Locating a prescribed minimum direct gap among crystals of space group P-4m2

We seek, among 16 crystals of space group P-4m2, one whose minimum direct gap is 0.68 eV within 0.08 eV, calculating the minimum direct gap of one candidate at a time with revTPSS in VASP 6.6.1.

The volume per atom of each candidate is known from earlier calculations:

| candidate | volume per atom (Å³) |
|---|---|
| Ga2AsP | 21.543 |
| Cd2SeS | 27.384 |
| LaNbO4 | 12.604 |
| YTaO4 | 11.479 |
| GaInP2 | 22.969 |
| LuNbO4 | 10.876 |
| Al2SbP | 24.698 |
| ZrTiO4 | 10.600 |
| HfTiO4 | 10.409 |
| ZnCdTe2 | 31.390 |
| InAlSb2 | 32.109 |
| AlInP2 | 23.010 |
| InBN2 | 10.061 |
| LaTaO4 | 12.552 |
| In2AsP | 27.203 |
| HfSnO4 | 11.253 |

In earlier results for crystals of space group P-4m2, the minimum direct gap is mostly smaller where the volume per atom is larger. This is used to select among the candidates. Starting with AlInP2, the minimum direct gap comes out as 1.84 eV. Too high, so a crystal with a larger volume per atom is next: InAlSb2, with volume per atom 32.109 Å³. It gives 0.71 eV. 0.71 eV for InAlSb2 is within the tolerance. Search finished after two runs.